Our goal is a crystal with a bulk modulus of 126 GPa, within 4 GPa, among 12 crystals with the Heusler structure. With PET-OMAD-S in UPET, we calculate one candidate at a time until we find one. The table below lists the volume per atom of every candidate, taken from earlier calculations.

| candidate | volume per atom (Å³) |
|---|---|
| YCu2Pb | 18.43 |
| TiInAg2 | 17.50 |
| AlGaCo2 | 11.33 |
| VGaNi2 | 11.72 |
| MgAlAg2 | 16.65 |
| LuTlCu2 | 17.33 |
| TiAlCu2 | 13.21 |
| ScZn2Au | 15.75 |
| TiInCu2 | 14.63 |
| TiGaCu2 | 13.10 |
| LiGa2Ru | 13.38 |
| BeAlNi2 | 10.34 |

For crystals with the Heusler structure, earlier results suggest that a larger volume per atom mostly goes with a lower bulk modulus. This trend helps us decide which candidate to try next.

We start with AlGaCo2, whose bulk modulus comes out as 182 GPa. Too high. A crystal with a larger volume per atom should bring us closer, so we try ScZn2Au with 15.75 Å³, which gives 111 GPa. A straight line through the last two results puts the target at a volume per atom of about 14.82 Å³. Of the candidates left, TiInCu2 is closest, at 14.63 Å³. It gives 125 GPa. With this result the search is over, because this crystal is the one being sought.